# The electron affinity of films that contain oxygen: a targeted search

Which of 14 films that contain oxygen has an electron affinity of 3.357 eV, within 0.200 eV? We answer this by calculating one candidate at a time with revTPSS in VASP 6.6.1. The calculations used structures that had first been relaxed with r2SCAN. Previous calculations provide the band gap of all candidates, and we summarise them in the table that follows.

| candidate | crystal structure | film | band gap (eV) |
|---|---|---|---|
| Y2Si2O7(010) | P2_1/c | 16.2 Å | 4.5 |
| CaMoO4(001) | I4_1/a | 11.3 Å | 3.5 |
| NaIO4(001) | I4_1/a | 8.8 Å | 2.6 |
| HfSnO4(110) | I4_1md | 9.7 Å | 2.6 |
| HfSiO4(100) | P-42_1m | 9.0 Å | 4.8 |
| YOF(100) | P4/nmm | 9.5 Å | 3.8 |
| Ag2O(111) | Pn-3m | 11.1 Å | 0.4 |
| NaNO2(110) | Imm2 | 14.8 Å | 2.7 |
| GeO2(001) | rutile | 4.3 Å | 0.9 |
| MgScGaO4(11-20) | R3m | 6.6 Å | 3.4 |
| SiO2(100) | rutile | 4.2 Å | 5.0 |
| ZrHfO4(010) | Pc | 15.7 Å | 3.9 |
| SiGeO4(001) | P-42_1m | 11.2 Å | 1.3 |
| TaRhO4(110) | I4_1md | 9.5 Å | 0.6 |

For films that contain oxygen, earlier results indicate that the electron affinity is mostly smaller when the band gap is larger. The next candidate is chosen with this in mind.

We start with CaMoO4(001) and obtain an electron affinity of 3.902 eV. The value exceeds the target. A candidate with a larger band gap is ZrHfO4(010) (3.9 eV), and its result is 3.328 eV. The search is complete: this is the crystal we were after, found after two runs.